**Finding the biaxial strain in the (0001) plane at which Si (P6_3/mmc) reaches a target minimum direct gap**

At which biaxial strain in the (0001) plane the minimum direct gap of Si (P6_3/mmc) comes to 0.543 eV, within 0.030 eV, is settled here by calculations with PBEsol in Quantum ESPRESSO 7.5. Within this work, runs are possible at 0, +1.2, +2.4 and +3.6 % and at no other settings.

At 0 %, the first run yields 0.963 eV.

A value that is too high at an end of the range leaves just one direction to go. So the search moves to +2.4 %. This run gives 0.542 eV.

This is within the tolerance, so the search ends here.